Which of 8 germanium-doped crystals has a substitution energy of 3.420 eV, within 0.080 eV? To answer this, the substitution energy was calculated one candidate at a time using LDA in GPAW 26.7.0. For each of the candidates, the distance to the site's neighbours had already been calculated previously, and the values are listed below.

| candidate | crystal structure | defect | mean distance to neighbours (Å) |
|---|---|---|---|
| BaAl4 | I4/mmm | Ge-doped, +1.5% biaxial strain in the (001) plane, cell of 25 atoms | 2.6504 |
| AlInAsP | R3m | Ge-doped, cell of 28 atoms | 2.4738 |
| Al3As2P | Imm2 | Ge-doped, cell of 30 atoms | 2.4301 |
| AlB3As2P2 | R3m | Ge-doped, cell of 32 atoms | 2.0575 |
| Al4GaP5 | I-4 | Ge-doped, cell of 30 atoms | 2.4215 |
| Al2AsP | P-4m2 | Ge-doped, cell of 32 atoms | 2.4212 |
| Mg2SiSnN4 | I-4 | Ge-doped, cell of 32 atoms | 1.8619 |
| AlBN2 | – | Ge-doped, sheet, cell of 32 atoms | 1.8719 |

Earlier results for germanium-doped crystals show that those with a larger distance to the site's neighbours mostly have a lower substitution energy, and this trend was used to guide the choice of candidates. The search begins with Ge-doped Al3As2P, for which the calculation gives 2.212 eV. This is too low, so the next candidate should have a smaller distance to the site's neighbours: Ge-doped AlBN2, with a distance to the site's neighbours of 1.8719 Å, which gives 3.368 eV. Ge-doped AlBN2 meets the target with 3.368 eV, so the search ends after two runs.